This search finds the pressure that gives KYMgN2 (P-4m2) a static permittivity of 9.84, within 0.20. Each run is a PBEsol calculation in Quantum ESPRESSO 7.5. Only the settings 0, 1, 2, 3 and 4 GPa can be computed.

At 2 GPa, the first run yields 10.80. The value lies above the target. With one point the direction is unknown, so a second run follows at 3 GPa, giving 10.19.

A straight line through the two latest results meets the target near 3.6 GPa, so the next run uses 4 GPa and gives 9.76. That result meets the target of 9.84 within the tolerance. The search stops after three runs.

For reference, the full set of runs follows in chronological order.

| pressure (GPa) | static relative permittivity |
|---|---|
| 2 | 10.80 |
| 3 | 10.19 |
| 4 | 9.76 |